The task: find the share of S replaced by Te at which LaS (rock salt) has a density of 6.9 g/cm³, give or take 0.1 g/cm³. Calculations with LDA, run in Quantum ESPRESSO, will answer it. Keep in mind that runs can only be done at the following settings: 0, 25, 50, 75 and 100 %.

Our first try is at 0 %, and it gives 5.9 g/cm³.

The first run already used a setting at the end of the range, and its value came out too low. That leaves only the settings on one side of it, so the next run uses 25 %. It gives 6.2 g/cm³.

Next, we draw a straight line through the last two points. It meets the target near 83 %, so we run at 75 %, the closest setting, and get 6.7 g/cm³.

From the last two runs, a linear estimate puts the target at roughly 95 %. We take 100 %, the nearest available setting, and obtain 6.9 g/cm³.

Here the result matches the target of 6.9 g/cm³ within the tolerance, and the search ends.